# The volume per atom of Ga2BAs3 (Imm2) as a function of biaxial strain in the (010) plane

The question here is which biaxial strain in the (010) plane gives Ga2BAs3 (Imm2) a volume per atom of 19.60 Å³, within 0.04 Å³, and we settled it with PBE calculations in GPAW. The available runs are restricted to -3, -2, -1 and 0 %, and intermediate settings were not computed.

The first run, at 0 %, gives 20.22 Å³. So far the result is too high. Because stretching a crystal usually gives it more volume, the search continued with -2 % and obtained 19.62 Å³. The target, 19.60 Å³, is thus reached within the tolerance after two runs, and the search ends.